## Adjusting biaxial strain in the (010) plane to reach a chosen band gap in Al2GaInO6 (Cm)

The aim of this search is to find the biaxial strain in the (010) plane at which the band gap of Al2GaInO6 (Cm) reaches 2.716 eV, within 0.020 eV. Each setting is checked by a calculation with LDA in SIESTA 5.4.2. The geometries entering the workflow had already been relaxed using PBEsol, not the method of the property calculations. The available settings are -3, -1.5, 0, +1.5 and +3 %, and runs at any other setting are not possible.

The initial run is made at 0 % and returns 2.503 eV. The value lies below the target. Since one run alone does not reveal the direction, a second run is made at +1.5 %, which gives 2.345 eV.

A linear estimate based on the last two runs gives about −2.0 %, and the run at the nearest available setting, −1.5 %, results in 2.643 eV. Continuing in the same direction, which proved correct but insufficient, the run at −3 % yields 2.757 eV. The search ends without a setting that satisfies the tolerance. Its best result comes from −3 %, at 2.757 eV. Since the target of 2.716 eV falls between the values for the adjacent settings −3 % and −1.5 %, a linear estimate between them puts the matching setting near −2.5 %.

Each run mentioned above appears in the table below, listed in the order of execution.

```
strain (%),band gap (eV)
0,2.503
1.5,2.345
-1.5,2.643
-3,2.757
```